# Which of the crystals of space group I-4 that contain sulfur meets a target elastic constant C12

Here the question is which of 11 crystals of space group I-4 that contain sulfur reaches an elastic constant C12 of 59 GPa, within 1 GPa. We answer it by calculating one candidate after another with PET-MAD-S 1.6 in UPET 0.3.1.

The table below collects the volume per atom of every candidate, taken from earlier calculations.

```
candidate  volume per atom (Å³)
Li2ZnSiS4                19.349
Al2HgS4                  22.783
BeAg2SnS4                21.256
Al2CuAgS4                19.761
MgAg2GeS4                22.396
Li2AlInS4                21.321
Ag2HgGeS4                23.263
MgCu4S5                  18.193
AlGaAg2S4                21.401
BeAg2GeS4                19.812
Cu2HgSiS4                19.320
```

Earlier results indicate that, within crystals of space group I-4 that contain sulfur, the elastic constant C12 is mostly lower where the volume per atom is larger. This trend guides the selection.

First in line is MgCu4S5, with a calculated elastic constant C12 of 71 GPa.

Since the value is too high, the search moves to Li2ZnSiS4, whose volume per atom is larger at 19.349 Å³. Its result is 31 GPa.

That is too low, so the next candidate has a smaller volume per atom: Cu2HgSiS4, at 19.320 Å³. It gives 61 GPa.

The search finds no crystal that meets the target. Its rule and the data collected so far limit the volume per atom of the wanted crystal to the range from 19.320 Å³ to 19.349 Å³, but the list of untried candidates contains none in that range. Cu2HgSiS4 gives the nearest value, 61 GPa.